Among 13 crystals of space group R-3m, the aim was to find one with a Young's modulus of 43.98 GPa within 10.00 GPa. The Young's modulus was calculated for one candidate at a time with MACE-MPA-0 in MACE. Values of the mean nearest-neighbour distance from earlier calculations are given for all candidates in the table that follows.

| candidate | mean nearest-neighbour distance (Å) |
|---|---|
| Ti3NbC4 | 2.183 |
| Ti2AsC | 2.280 |
| YSc2AlN4 | 2.239 |
| YSc2GaN4 | 2.257 |
| Ti2InFe4As | 2.440 |
| MgZnSe2 | 2.702 |
| Sb | 2.933 |
| CoNi2RuSi8 | 2.350 |
| Zr4Ti2NbN7 | 2.226 |
| HfVO4 | 2.087 |
| Nb2V2MoC5 | 2.154 |
| In4CoAu | 2.680 |
| YSc2InN4 | 2.316 |

Earlier results for crystals of space group R-3m showed that those with a larger mean nearest-neighbour distance mostly had a lower Young's modulus. This guided the choice of candidates.

The initial candidate, Ti2InFe4As, gave a Young's modulus of 187.56 GPa. As the last result was too high, the search moved to a larger mean nearest-neighbour distance and took MgZnSe2 (2.702 Å), giving 81.19 GPa. The next candidate, Sb, was chosen for its larger mean nearest-neighbour distance of 2.933 Å, because the previous value was too high. It gave 40.44 GPa. The calculation for Sb gave 40.44 GPa, which met the target of 43.98 GPa.